Target: a mean nearest-neighbour distance of 2.4249 Å ± 0.0010 Å for Al7As6P (R3m), by adjusting the biaxial strain in the (0001) plane. Calculations: PBEsol, VASP. Runs are restricted to -1, 0, +1 and +2 %, and no other settings can be requested.

The search begins at +2 %, with a result of 2.4489 Å.

The current result is too high, and stretching a crystal usually moves its atoms apart. The search therefore moves to +1 % and obtains 2.4463 Å.

The last step went the right way but not far enough, so the next run is at 0 %. It gives 2.4383 Å.

A straight line through the two latest runs hits the target near -1.7 %, so the next run is at -1 %. It gives 2.4255 Å.

With this result inside the tolerance, the search is complete.

For reference, the runs described above are listed here in order of execution.

```
strain (%)  mean nearest-neighbour distance (Å)
2                                        2.4489
1                                        2.4463
0                                        2.4383
-1                                       2.4255
```